The question here is which strain along [100] under uniaxial stress gives BaSn2PbO6 (P4/mmm) a minimum direct gap of 1.52 eV, within 0.01 eV, and we settled it with PBE calculations in SIESTA 5.4.2. The geometries used here come from earlier relaxations with PBEsol. Calculations are available only at -1, -0.5, 0, +0.5 and +1 %, so the answer is limited to these settings.

At 0 %, the starting point, the result is 1.58 eV.

Since the value is too high and one run cannot tell which way to go, we checked -1 % as well and found 1.62 eV.

The last two runs, joined by a straight line, suggest roughly +1.50 %, and the nearest setting we could use, +1 %, yields 1.52 eV.

The target, 1.52 eV, is thus reached within the tolerance after three runs, and the search ends.

A complete list of these runs, in the order in which they were made, is given in the table that follows.

```
strain (%),minimum direct gap (eV)
0,1.58
-1,1.62
1,1.52
```